Which biaxial strain in the (111) plane gives Nb3Si (Pm-3n) a density of 7.80 g/cm³, within 0.02 g/cm³? Calculations with PBEsol in GPAW will tell us. Before guessing, remember that the setting can only be -2.4, -1.2, 0, +1.2 and +2.4 %, because those are the runs we are able to do.

Starting with 0 %, the result is 7.89 g/cm³.

With the value too high, and given that stretching a crystal usually lowers its density, the next setting to try is +1.2 %. It gives 7.79 g/cm³.

So we are within the tolerance of the target and can stop here.